**Finding the biaxial strain in the (010) plane at which CuSbSe2 (Pnma) reaches a given density**

Calculations with PET-MAD-S 1.6 in UPET 0.3.1 are used to find a biaxial strain in the (010) plane for CuSbSe2 (Pnma). At that setting, the density should equal 5.704 g/cm³ within 0.020 g/cm³. The choice of setting is limited. A run can be made at -2.4, -1.2, 0, +1.2 and +2.4 % only.

The first setting is 0 %. It gives 5.889 g/cm³. The current value is too high. We recall that stretching a crystal usually lowers its density. This points to +2.4 % as the next setting, and the calculation gives 5.703 g/cm³. The target of 5.704 g/cm³ is thus met. The search required two runs. If we interpolate between the runs, exactly 5.704 g/cm³ corresponds to about +2.39 %.